Aim: find the pressure at which NiAu3 (Cu3Au type) has a maximum zone-centre phonon frequency without LO shift of 178 cm⁻¹, within 1 cm⁻¹. Method: PET-OMat-S, run in UPET. Runs are possible only at 0, 2, 4, 6 and 8 GPa.

First run at 0 GPa: the result is 160 cm⁻¹. Since the first run sat at the edge of the available settings and its value was too low, the remaining settings all lie on one side. Of these, 4 GPa is tried next and gives 172 cm⁻¹.

A straight line through the two latest points meets the target at roughly 6.0 GPa. Next is 6 GPa, the nearest available, giving 178 cm⁻¹. Target met. 6 GPa gives 178 cm⁻¹, after three runs in all.

Summary of every run, earliest first.

| pressure (GPa) | max. phonon at Γ, no LO shift (cm⁻¹) |
|---|---|
| 0 | 160 |
| 4 | 172 |
| 6 | 178 |